**Which biaxial strain in the (0001) plane gives WSiC2 (P3m1) the wanted maximum zone-centre phonon frequency without LO shift**

To find the biaxial strain in the (0001) plane at which the maximum zone-centre phonon frequency without LO shift of WSiC2 (P3m1) is 737.14 cm⁻¹, within 3.00 cm⁻¹, I ran a series of calculations with PET-OMat-S in UPET. I should add that I can only run the calculations at 0, +0.75, +1.5 and +2.25 % and at nothing in between.

My starting point was 0 %, and the result there was 768.65 cm⁻¹. Because the run at the end of the range already gave too high a value, the remaining candidates all lay on one side of it. Of those, +0.75 % was next, and it gave 756.96 cm⁻¹. The last two runs, joined by a straight line, point to about +2.02 %. I ran the nearest setting available, +2.25 %, which came out at 713.59 cm⁻¹. On a straight line through the previous two points the target falls at about +1.44 %. Taking the nearest setting, +1.5 %, gave 736.42 cm⁻¹. Since this lies within the tolerance, the search was complete after four runs.